The volume per atom of CrRe2 (P-3m1) should come to 13.747 Å³, within 0.040 Å³. I search over the biaxial strain in the (10-10) plane, with PBE in GPAW. I can only run the calculation at -2.4, -1.2, 0, +1.2 and +2.4 %.

Starting point 0 %. Result: 14.092 Å³. The value so far is too high. Since stretching a crystal usually gives it more volume, I moved to -1.2 %, which gave 13.910 Å³.

From a straight line through the last two runs: about -2.3 %. Next run at -2.4 %, the closest I can use. Result: 13.730 Å³. That meets the target of 13.747 Å³, and I end the search.